Matching a chosen maximum zone-centre phonon frequency without LO shift within a set of crystals with the half-Heusler structure

Which of these 10 crystals with the half-Heusler structure reaches a maximum zone-centre phonon frequency without LO shift of 235 cm⁻¹, to within 8 cm⁻¹? To find out, we run SevenNet-l3i5 calculations in SevenNet, one crystal after another.

For reference, the candidates and their volumes per atom from earlier calculations are:

| candidate | volume per atom (Å³) |
|---|---|
| VRuSi | 15.3 |
| TiNiSi | 14.3 |
| MnPtSb | 20.2 |
| BaMgGe | 33.1 |
| HfNiGe | 17.0 |
| HfPtSi | 18.9 |
| HfRuSi | 18.2 |
| AlCoRu | 15.5 |
| ThNiSn | 23.6 |
| BaHF | 20.2 |

Among crystals with the half-Heusler structure, a larger volume per atom has mostly gone with a lower maximum zone-centre phonon frequency without LO shift in earlier results, and the search uses this to choose candidates. First up is AlCoRu. The calculation gives a maximum zone-centre phonon frequency without LO shift of 342 cm⁻¹. That is too high, so we move to a crystal with a larger volume per atom: HfPtSi, at 18.9 Å³. It gives 232 cm⁻¹. The result lies within the tolerance, which makes this crystal the answer.